**A crystal with a target elastic constant C11 from a set of crystals of space group P3m1 that contain oxygen**

Target: an elastic constant C11 of 199 GPa, within 5 GPa, among 16 crystals of space group P3m1 that contain oxygen. Each candidate is calculated in turn with MACE-MPA-0 in MACE.

From earlier calculations, the candidates have the following formation energies.

```
candidate	formation energy (eV/atom)
MgZn3O4	-1.87
GaCuSO	-0.80
Zn2Cd3CuO6	-1.13
LaYSc2O6	-3.51
Mg3Zn2CdO6	-2.07
AlCuO2	-1.79
LiYTeO	-1.93
LiYSO	-2.34
La2YScO6	-3.52
SrCeO3	-3.27
LiYSeO	-2.21
Zn2CdO3	-1.39
CeLuO3	-3.58
ZnCd2SnO4	-1.19
LaGdSeO2	-3.20
LaLuY2O6	-3.63
```

Among crystals of space group P3m1 that contain oxygen, a higher formation energy has mostly gone with a lower elastic constant C11 in earlier results. The search uses this as a guide.

LaYSc2O6 comes first and gives 183 GPa. To raise the result, LaLuY2O6 is chosen for its lower formation energy of -3.63 eV/atom. It gives 209 GPa. The result is too high. Next is La2YScO6, whose formation energy is higher (-3.52 eV/atom), giving 141 GPa. The result is too low. Next is CeLuO3, whose formation energy is lower (-3.58 eV/atom), giving 199 GPa. The result is within tolerance, and the search ends with this crystal after four runs.